At which uniaxial strain along z does the pressure of Ru (hcp) reach 1.7 GPa, within 0.5 GPa? Calculations with r2SCAN in the unnamed plane-wave code are used to find it. Only the settings -3, -2.5, -2, -1.5, -1 and -0.5 % are available for runs.

Starting at -2 % gives 7.7 GPa.
The result so far is too high, and stretching a crystal lowers the pressure in it. This points to -1.5 %. Result: 5.6 GPa.
A straight line through the last two runs reaches the target at about -0.57 %. The nearest available setting is -0.5 %, which gives 1.8 GPa.
This is within the tolerance, and the search ends after three runs.

All runs described above are listed below in the order in which they were made.

| strain (%) | pressure (GPa) |
|---|---|
| -2 | 7.7 |
| -1.5 | 5.6 |
| -0.5 | 1.8 |